For Si (diamond), the share of Si replaced by Sn is varied until the Young's modulus reaches 43 GPa, within 5 GPa. Each value comes from SevenNet-l3i5 in SevenNet. The calculations can be run at 0, 37.5, 62.5, 75 and 100 % and at no other settings.

A first run at 0 % yields 123 GPa. 37.5 % is tried next and gives 70 GPa. It was the only direction left, because the first run used an extreme setting and its value was too high. The last two runs, joined by a straight line, point to about 57 %. The closest setting we can use is 62.5 %, giving 54 GPa. A straight line through the two latest runs hits the target near 80 %, so the next run is at 75 %. It gives 41 GPa. The result lies within the tolerance, and the search ends after four runs.